Locating a target strain normal to the plane for ZrTi3O8 (C222) by scanning the biaxial strain in the (100) plane

For ZrTi3O8 (C222), the biaxial strain in the (100) plane giving a strain normal to the plane of −2.93 % within 0.30 % is sought through PBEsol calculations in VASP 6.6.1. Runs are available at -2.4, -1.2, +1.2 and +2.4 % and at no intermediate values.

A first calculation at +1.2 % returns −1.38 %. The value so far is too high. Since a crystal that is stretched in a plane usually gets thinner across it, the next run uses +2.4 % and gives −2.75 %. Since this matches the target of −2.93 % within the tolerance, no further runs are needed.